This section follows a search among 9 crystals that contain titanium for a formation energy of -1.217 eV/atom, within 0.100 eV/atom, in which the candidates are calculated one at a time with LDA in GPAW. The table below gives the mean nearest-neighbour distance of every candidate, taken from earlier calculations.

| candidate | mean nearest-neighbour distance (Å) |
|---|---|
| TiTa (CsCl type) | 2.77 |
| Ti3GeO8 (Imm2) | 1.82 |
| TiInAu2 (Heusler) | 2.82 |
| TiSe2 (CdI2 type) | 2.51 |
| Sr2TiSnO6 (I4/m) | 2.07 |
| SrCaTi2O6 (I-42m) | 2.04 |
| TiRu (CsCl type) | 2.62 |
| TiPI (P3m1) | 2.53 |
| ZrTiN2 (P-6m2) | 2.16 |

The candidates are chosen with a rule drawn from earlier results for crystals that contain titanium, in which those with a larger mean nearest-neighbour distance have mostly shown a higher formation energy.

1. We begin with TiPI, for which the calculation gives -0.810 eV/atom.
2. Being too high, this points towards a smaller mean nearest-neighbour distance. The candidate TiSe2, with a mean nearest-neighbour distance of 2.51 Å, gives -1.160 eV/atom.

With this value inside the tolerance, the crystal in question has been found.